**Point defects in crystals that contain gallium screened by change in volume per atom**

The question was which of 15 point defects in crystals that contain gallium had a change in volume per atom of 2.684 %, within 0.400 %. It was answered by PBE+D3(BJ) calculations in Quantum ESPRESSO, one candidate after another. Values of the distance to the site's neighbours were available from earlier calculations for all candidates. They are collected in the table below.

```
candidate	crystal structure	defect	mean distance to neighbours (Å)
GaTlTeSe	P-6m2	Sn-doped, cell of 32 atoms	2.8095
Ga3In3As5P	P3m1	20% C	2.2602
GaBPN	P-6m2	25% O	1.9189
GaIn3Se3S	P3m1	C-doped, cell of 32 atoms	2.0083
GaGeTe	R-3m	25% As	2.4647
Ga3InTe4	P3m1	25% P	2.3980
GaAgSO	Pmm2	25% Cl	2.5837
GaInSeS	P3m1	25% Sb	2.7599
GaIn3Te4	P3m1	Pb-doped, cell of 32 atoms	2.9857
GaIn3Se2S2	P3m1	12.5% Cl, −3% biaxial strain in the (0001) plane	2.5890
GaInSe2	R3m	Sb-doped, cell of 28 atoms	2.7598
Ga4SeS3	P3m1	25% Zn	2.3039
Ga6In2Se5S3	P3m1	16.7% Cd	2.6235
GaInTeSe	R3m	14.3% Hg, −2.4% biaxial strain in the (0001) plane	2.6752
Ga3InSe2S2	P3m1	12.5% Br	2.6938
```

Earlier results for point defects in crystals that contain gallium showed that those with a larger distance to the site's neighbours mostly had a larger change in volume per atom. This guided the choice of candidates.

The search began with GaIn3Se2S2 with 12.5% Cl, whose change in volume per atom came out as 0.324 %. This was too low, so a crystal with a larger distance to the site's neighbours came next: GaInSeS with 25% Sb, with a distance to the site's neighbours of 2.7599 Å. It gave 2.854 %. The search ended here, since this crystal was the one being looked for.